Question: which of 13 films that contain magnesium has an ionisation energy of 4.790 eV, within 0.100 eV? The ionisation energy is calculated for one candidate at a time, with r2SCAN in VASP 6.6.1. All calculations start from structures relaxed with PBE. Each candidate already has a calculated band gap. These are:

\begin{tabular}{lrrr}
\hline
candidate & crystal structure & film & band gap (eV) \\
\hline
MgHf2O5(010) & Cmcm & 10.4 Å & 4.111 \\
Mg2TeS(010) & Cm & 10.8 Å & 2.859 \\
Mg4SnPb(110) & – & 10 Å, Sn at the surface & 0.326 \\
MgSiO3(0001) & R-3 & 9.2 Å & 4.727 \\
Mg5Te2S3(100) & I-4m2 & 8.6 Å & 2.680 \\
Mg2Sn(111) & – & 12 Å, Mg at the surface & 0.448 \\
MgTi2O5(001) & Cmcm & 15.2 Å & 2.555 \\
Mg5CdO6(100) & C2/m & 9.2 Å & 1.487 \\
MgSiN2(110) & I-42d & 9.8 Å & 3.059 \\
Mg5Zn2O7(110) & – & 10 Å, Zn at the surface & 1.588 \\
Mg2Pb(110) & antifluorite & 4.9 Å & 0.489 \\
BaMgC2O6(11-20) & R-3m & 5.1 Å & 4.623 \\
CaMg2Bi2(11-20) & P-3m1 & 9.6 Å & 1.031 \\
\hline
\end{tabular}

Earlier results for films that contain magnesium show that those with a larger band gap mostly have a higher ionisation energy. This guides the choice.

Run 1 is Mg4SnPb(110). Result: 3.718 eV. The result lies below the target. The next candidate therefore has a larger band gap: Mg5Zn2O7(110), at 1.588 eV, which gives 5.844 eV. On a linear estimate, the required band gap is about 0.962 eV. The nearest remaining crystal, CaMg2Bi2(11-20) with 1.031 eV, gives 4.319 eV. A straight line through the last two results puts the target at a band gap of about 1.203 eV. Nearest among those left is Mg5CdO6(100) (1.487 eV), which gives 4.593 eV. Stopping here. Between 1.487 eV and 1.588 eV is where the band gap of the wanted crystal should be, judging by the results and the search rule, yet every remaining candidate falls outside that range. Mg5CdO6(100) came closest, with 4.593 eV. The target was 4.790 eV.